## The defect formation energy of titanium vacancies in crystals that contain titanium: a targeted search

Which of 12 titanium vacancies in crystals that contain titanium has a defect formation energy of 2.218 eV, within 0.300 eV? The candidates are calculated one by one with PBEsol in Quantum ESPRESSO. Earlier calculations provide the outward shift of the neighbours for each candidate, as given in the following table.

```
candidate,crystal structure,defect,mean outward shift of neighbours (Å)
TiNbCN,P4/mmm,"Ti vacancy, cell of 31 atoms",0.05
Ti5CN4,C2/m,"Ti vacancy (next to 1 C and 5 N), cell of 29 atoms",0.07
HfTi2,P-3m1,"Ti vacancy (next to 3 Hf and 9 Ti), cell of 23 atoms",-0.04
BaTi2Sb2S,P4/mmm,"Ti vacancy, cell of 23 atoms",-0.07
TiNbCo4,F-43m,"Ti vacancy, cell of 23 atoms",-0.04
TiSi,Cmmm,"Ti vacancy, +0.8% biaxial strain in the (010) plane, cell of 31 atoms",-0.06
TiVO4,Cmmm,"Ti vacancy, cell of 23 atoms",0.17
Ti3Au,Pm-3n,"Ti vacancy, cell of 31 atoms",-0.02
HfTi3O8,Cmmm,"Ti vacancy (site 2 of 2), cell of 23 atoms",0.12
TiMoN2,P6_3/mmc,"Ti vacancy, cell of 31 atoms",0.09
ZrTiCN,R3m,"Ti vacancy, cell of 27 atoms",0.12
Ti3CN2,Immm,"Ti vacancy (site 2 of 2), cell of 29 atoms",0.07
```

The choice is guided by earlier results for titanium vacancies in crystals that contain titanium, in which those with a larger outward shift of the neighbours mostly also have a higher defect formation energy.

The first crystal calculated is the Ti vacancy in HfTi3O8, with the result 15.538 eV. With the value too high, the Ti vacancy in BaTi2Sb2S is chosen next for its smaller outward shift of the neighbours of −0.07 Å. Its result is 0.626 eV. A straight line through the last two results puts the target at an outward shift of the neighbours of about −0.05 Å. Of those left, the Ti vacancy in TiSi comes nearest (−0.06 Å), and it gives 0.341 eV. For the Ti vacancy in TiSi, the result deviates further from the target, which the rule of thumb does not predict. Factors other than the outward shift of the neighbours evidently contribute, and the search continues. With the value too low, the Ti vacancy in Ti3Au is chosen next for its larger outward shift of the neighbours of −0.02 Å. Its result is 2.149 eV. This crystal is therefore the one sought, and the search ends.